Target: a volume per atom of 15.169 Å³ for PdPt3Si3Ge (Pm), within 0.007 Å³. The strain along [010] under uniaxial stress is varied, and each run is calculated with PBEsol in GPAW 26.7.0. Results can be obtained for -3.6, -2.4, -1.2 and 0 %, but not for intermediate or other settings.

We start at -2.4 % and obtain 15.075 Å³. The value so far is too low. Since stretching a crystal usually gives it more volume, the next setting is 0 %, which gives 15.174 Å³. This is within tolerance of the target, 15.169 Å³, and the search ends after two runs.